# Finding the number of layers that gives WSe2 (P6_3/mmc) a chosen ionisation energy

For WSe2 (P6_3/mmc), we look for the number of layers that gives an ionisation energy of 5.107 eV, to within 0.010 eV. Each run is a rev-vdW-DF2 calculation in VASP 6.6.1. Only the settings 1, 2, 3 and 5 layers are open to calculation, and no values in between can be tried.

Our first calculation is made at 3 layers. It gives 5.153 eV.

Too high, then. One point says nothing about direction, so we add a run at 1 layer and obtain 5.324 eV.

That step moved us away from the target. We therefore try 5 layers, on the other side, and obtain 5.103 eV.

This result lies within the tolerance, which completes the search.